Among 11 crystals of the CsCl type, a crystal is sought whose lattice parameter a is 2.85 Å ± 0.03 Å. Candidates are calculated one by one with vdW-DF-cx in SIESTA.

Known mean atomic mass of the candidates:

\begin{tabular}{lr}
\hline
candidate & mean atomic mass (u) \\
\hline
YHg & 144.75 \\
ZrOs & 140.73 \\
AlCo & 42.96 \\
GaIr & 130.97 \\
FeRu & 78.46 \\
TiCo & 53.40 \\
AlRu & 64.03 \\
VFe & 53.39 \\
HfRu & 139.78 \\
NaSi & 25.54 \\
BaS & 84.70 \\
\hline
\end{tabular}

The choice is guided by earlier results for crystals of the CsCl type, in which a higher mean atomic mass was mostly accompanied by a larger lattice parameter a.

The first candidate is TiCo, with a lattice parameter a of 2.95 Å. Too high. Next: AlCo, with a lower mean atomic mass (42.96 u). Result: 2.84 Å. The target of 2.85 Å is met by AlCo, at 2.84 Å, after two runs.